Which biaxial strain in the (001) plane gives LiGaSeS (I2_12_12_1) a strain normal to the plane of 1.7 %, within 0.2 %? This is found by calculation, with HSEsol in the unnamed code. Calculations are limited to -1.5, -0.75, +0.75 and +1.5 %.

A first run is made at -0.75 %. It gives 0.9 %.

The value so far is too low. Since a crystal that is stretched in a plane usually gets thinner across it, the next setting is -1.5 %, on the side this points to. It gives 1.8 %. That is within the tolerance, so the search ends here.